To find which of 12 crystals of space group P3m1 came to a maximum zone-centre phonon frequency without LO shift of 762 cm⁻¹, within 20 cm⁻¹, candidates were calculated singly in UPET with PET-OMat-S. Values of bulk modulus from earlier calculations were available for all candidates and are given below.

| candidate | bulk modulus (GPa) |
|---|---|
| Ni2AuPtSi2 | 138.33 |
| Ga3BiSbP | 45.66 |
| Cd5HgTeSe5 | 41.34 |
| CaZnCd2O4 | 90.68 |
| GaIn2AsN2 | 86.85 |
| Zn5HgTe4Se2 | 43.60 |
| GaBPN | 148.45 |
| Ti2CrSiC4 | 169.38 |
| MnFe2Co | 124.88 |
| YGaN2 | 120.74 |
| Cd2Hg2TeS3 | 44.49 |
| TiTa3Co8 | 202.65 |

In earlier results for crystals of space group P3m1, those with a higher bulk modulus tended to have a higher maximum zone-centre phonon frequency without LO shift. Candidates were chosen with this in mind.

The search began with Zn5HgTe4Se2, which gave 213 cm⁻¹. A candidate with a higher bulk modulus was needed because the result was too low. Ti2CrSiC4, with 169.38 GPa, gave 754 cm⁻¹. With this result the crystal sought was found, and no further candidates were calculated.